### Finding the biaxial strain in the (11-20) plane that gives Al2BiP (P3m1) the density we want

We now use VASP 6.6.1 and PBEsol to find out at what biaxial strain in the (11-20) plane the density of Al2BiP (P3m1) comes to 4.65 g/cm³, allowing a tolerance of 0.01 g/cm³. Runs are possible at 0, +0.8, +1.6 and +2.4 %, and at no other settings in between or beyond these.

We begin at +0.8 %, which gives 4.70 g/cm³. So far the value is too high. Since stretching a crystal usually lowers its density, the next setting to try is +2.4 %, which gives 4.60 g/cm³. A straight line through the last two runs reaches the target at about +1.60 %. The nearest setting available is +1.6 %, which gives 4.65 g/cm³. That is close enough to the target of 4.65 g/cm³, and we can stop.